# Finding the right maximum zone-centre phonon frequency without LO shift among crystals of two elements

The goal was to find, among 9 crystals of two elements, a crystal with a maximum zone-centre phonon frequency without LO shift of 148.95 cm⁻¹, give or take 5.00 cm⁻¹. Candidates were calculated one by one with WC in Quantum ESPRESSO 7.5.

Previous calculations supplied the starting point, namely the mean nearest-neighbour distance of each candidate, listed here.

| candidate | structure | mean nearest-neighbour distance (Å) |
|---|---|---|
| PbSb | rock salt | 3.132 |
| CsI | rock salt | 3.833 |
| CoPt | CsCl type | 2.576 |
| PbTe | NiAs type | 3.243 |
| CsBr | rock salt | 3.608 |
| AlCo | CsCl type | 2.444 |
| YSn3 | Cu3Au type | 3.290 |
| RbBr | rock salt | 3.433 |
| PbSe | NiAs type | 3.068 |

This rule held for crystals of two elements in earlier results: those with a larger mean nearest-neighbour distance mostly had a lower maximum zone-centre phonon frequency without LO shift. It shaped the order of the search. First came PbSb, and its maximum zone-centre phonon frequency without LO shift turned out to be 82.18 cm⁻¹. That was too low, so the next candidate had a smaller mean nearest-neighbour distance: CoPt, with 2.576 Å. It gave 204.97 cm⁻¹. Too high, and the search moved to a larger mean nearest-neighbour distance, choosing PbSe (3.068 Å), which gave 146.58 cm⁻¹. The match was close enough to 148.95 cm⁻¹, and the search among the crystals ended with this one.